The question addressed here is what pressure gives Ba2ZrTiO6 (P4/mmm) a lattice parameter c of 8.0814 Å, allowing a deviation of 0.0080 Å. It is answered by calculations with PBE in VASP. The setting may take the values 0, 2.5, 5 and 10 GPa and no others.

The value obtained at 0 GPa, the starting point, is 8.2348 Å.

The result up to this point is too high. Given that pressure usually shortens the lattice parameters, the setting 5 GPa is taken next, and it gives 8.1527 Å.

The last two runs, joined by a straight line, point to approximately 9.3 GPa. At 10 GPa, the closest available setting, the value is 8.0810 Å.

This value meets the target within the tolerance, and the search is therefore complete.